Among 12 crystals of space group P-4m2, which one has a volume per atom equal to 22.675 Å³, to within 0.800 Å³? We answer this by calculating the volume per atom of candidates in turn, using r2SCAN in GPAW 26.7.0. The known mean atomic masses of the candidates are these.

```
candidate,mean atomic mass (u)
Cd2TeSe,107.85
ZnSnSe2,85.51
In2BiP,117.40
Ga4As3P,66.83
NiPd2MoGe2,85.46
ZnHgSe2,105.98
SiGeC6,21.60
SiGe7,67.06
CdSnSe2,97.27
YTaO4,55.64
Mn3PtO,75.18
GaAlSb2,85.06
```

In earlier results for crystals of space group P-4m2, those with a higher mean atomic mass have mostly had a larger volume per atom, so we choose candidates with this in mind.

For the first candidate, ZnSnSe2, we obtain a volume per atom of 29.284 Å³.

Too high, so a lower mean atomic mass is wanted. We take Ga4As3P (66.83 u), which yields 22.284 Å³.

This is the crystal that meets the target of 22.675 Å³, and we stop after two runs.